I want to know at what biaxial strain in its plane the film height of BiSbTe3 (single layer) comes to 7.51 Å, within 0.01 Å, and I determine this from MACE-MPA-0+D3(BJ) calculations run in MACE 0.3.16. I can run the calculation at -1, -0.5, 0, +0.5 and +1 % and at no other setting.

Starting point: 0 %, with a result of 7.46 Å. The result lies below the target. To see which way the value moves, I made a second run at +1 %. It comes out at 7.38 Å. The straight line through the last two results meets the target at about -0.62 %. At -0.5 %, the closest setting, the result is 7.51 Å. That meets the target within tolerance. I ended the search after three runs.